The task is to find the pressure at which AlAuCl4 (C2/m) has a change in volume per atom of −5.42 %, to within 0.40 %. The calculations use PBE+D3(BJ) in VASP 6.6.1. The data set covers the settings 1, 2, 3 and 4 GPa and no others.

The search starts at 4 GPa, and the value there is −13.93 %. Run one used an extreme setting and fell short of the target. With only one direction left to try, 2 GPa came next and gave −9.12 %. The last two results, joined by a straight line, reach the target at about 0.5 GPa. Taking the nearest available setting, 1 GPa, gives −5.59 %. Since this lies within the tolerance, the search is finished.